**Search for the shear strain between [1-100] and [11-20] that gives HfTe2 (CdI2 type) a target mean nearest-neighbour distance**

The question is at which shear strain between [1-100] and [11-20] the mean nearest-neighbour distance of HfTe2 (CdI2 type) reaches 2.8747 Å, within 0.0004 Å. Calculations with r2SCAN+D3(BJ) in GPAW 26.7.0 answer it. Runs are possible only at the following settings: 0, +0.75, +1.5 and +2.25 %.

At 0 %, the first run gives 2.8778 Å. Run 1 used the outermost setting. The value was above the target. Settings past this end do not exist. The search therefore continues inward with +1.5 %. This run gives 2.8720 Å. A straight line through the last two runs reaches the target at about +0.80 %. The nearest available setting is +0.75 %. It gives 2.8749 Å. The condition is fulfilled. No further runs are needed.